We search 16 crystals of space group P4/mmm for a density of 7.2 g/cm³, within 0.4 g/cm³, calculating one candidate at a time with r2SCAN+rVV10 in VASP 6.6.1. The table below gives the mean atomic mass of each candidate, which is already known.

```
candidate  mean atomic mass (u)
PtRh                     149.00
BaSrHf2O6                 67.79
NaYSn2O6                  44.53
BaSrTi2O6                 41.67
TaNbRu2                  119.00
BaSrZr2O6                 50.34
AlInAs2                   72.91
NaInO                     51.27
SrCuO2                    45.79
CuAu                     130.26
ZrTiPb2O6                 64.95
WMo                      139.90
TaAlRu2                  102.52
HfTaSi2                  103.90
VWSi4                     57.85
LaLuS2                    94.50
```

Within crystals of space group P4/mmm, those with a higher mean atomic mass have in earlier results mostly shown a higher density, so the mean atomic mass serves as a guide when choosing among the candidates.

1. Beginning with TaAlRu2, we find a density of 11.7 g/cm³.
2. Since the result is above the target, we turn to a crystal with a lower mean atomic mass, namely VWSi4 (57.85 u). It gives 7.4 g/cm³.

This crystal satisfies the target of 7.2 g/cm³, which ends the search.